Finding the pressure that gives InBSb2 (P3m1) a set lattice parameter c

The lattice parameter c of InBSb2 (P3m1) depends on the pressure. We look for the setting that gives 7.1531 Å, within 0.0030 Å. Each run uses PBEsol in SIESTA 5.4.2. We can run the calculation only at 0, 1.5, 3 and 4.5 GPa.

Run one uses 1.5 GPa and yields 7.1287 Å.

Here pressure usually shortens the lattice parameters. Our result is too low, so 0 GPa is the sensible next step. It yields 7.1519 Å. That is close enough to 7.1531 Å, and we stop here after two runs.